Calculations with PBEsol in VASP 6.6.1 were used to determine the strain along [111] under uniaxial stress at which ZnS (zinc blende) attains a band gap of 2.005 eV, within 0.006 eV. Within this study, runs can be made at 0, +0.8, +1.6 and +2.4 % and at no other setting.

At +2.4 %, the initial calculation yields 1.959 eV. +0.8 % was tried next, because the first run, made at the end of the range of settings, gave a value that was too low and left candidates on one side only. It gave 2.049 eV. The linear estimate from the last two runs is about +1.58 %. Choosing the nearest setting, +1.6 %, gives 2.006 eV. No further settings were tried, as this value falls within the tolerance. The search thus required three runs.